The target is a volume per atom of 22.19 Å³ for Ga2SeS (P3m1). A deviation of up to 0.08 Å³ is acceptable. We change the biaxial strain in the (0001) plane and calculate with PBE+D3(BJ) in GPAW. Keep in mind that only a few settings are available. They are -4.5, -3, -1.5 and 0 %.

At 0 %, the first calculation yields 23.17 Å³. The current value is too high. Here the physics helps, since stretching a crystal usually gives it more volume. The next setting is therefore -1.5 %. It gives 22.67 Å³. The last two runs define a straight line. That line hits the target near -2.9 %. We run at -3 %, the nearest setting, and obtain 22.15 Å³. The result is close enough to the target of 22.19 Å³. We can stop the search now.